### Screening point defects in crystals that contain indium for a wanted change in volume per atom

We are looking among 15 point defects in crystals that contain indium for one with a change in volume per atom of -2.450 %, to within 0.200 %. Each candidate is calculated separately with PBE+D3(BJ) in Quantum ESPRESSO.

From earlier calculations we already know the distance to the site's neighbours of every candidate. Here they are:

| candidate | crystal structure | defect | mean distance to neighbours (Å) |
|---|---|---|---|
| GaInSe2 | P-6m2 | Zn-doped, cell of 32 atoms | 2.50 |
| In2BiSb | P4mm | Te-doped, cell of 32 atoms | 3.03 |
| InSe | R3m | Ga-doped, cell of 28 atoms | 2.52 |
| Ga6In2Se5S3 | P3m1 | 16.7% Cd | 2.62 |
| In4Se3S | C2/m | 12.5% Pb | 2.84 |
| In2BiF | P4/nmm | 25% Se | 2.91 |
| Ga3InSe3S | P3m1 | I-doped, cell of 32 atoms | 2.78 |
| GaIn3Se3S | P3m1 | C-doped, cell of 32 atoms | 2.01 |
| In3Ag7 | P3m1 | 16.7% Sn | 3.02 |
| GaIn3Se2S2 | P3m1 | 12.5% Cl, −3% biaxial strain in the (0001) plane | 2.59 |
| AlInAs2 | P-4m2 | 25% Si | 2.53 |
| GaInTeSe | R3m | 14.3% Hg, −2.4% biaxial strain in the (0001) plane | 2.68 |
| GaIn3Te4 | P3m1 | Pb-doped, cell of 32 atoms | 2.99 |
| Ga3InTe4 | P3m1 | 25% P | 2.40 |
| Ga3InSe2S2 | P3m1 | 25% Br | 2.76 |

A useful guide for point defects in crystals that contain indium: in earlier results, a larger distance to the site's neighbours mostly came with a larger change in volume per atom. We choose candidates with this in mind.

Our first calculation is for In4Se3S with 12.5% Pb: 2.368 %. That is too high, so next we take a crystal with a smaller distance to the site's neighbours: Ga3InTe4 with 25% P, whose distance to the site's neighbours is 2.40 Å. It gives -8.906 %. From the two latest results, a straight line gives a distance to the site's neighbours of roughly 2.65 Å. Among those left, Ga6In2Se5S3 with 16.7% Cd is nearest with 2.62 Å, and its result is 0.607 %. Drawing a straight line through the last two points, we expect the target near a distance to the site's neighbours of 2.55 Å. So we take AlInAs2 with 25% Si (2.53 Å) and get -0.556 %. The linear estimate says a distance to the site's neighbours of about 2.38 Å. We pick Zn-doped GaInSe2, whose distance to the site's neighbours of 2.50 Å is the closest available, and obtain -2.420 %. That is within the tolerance, so this is the crystal we were looking for.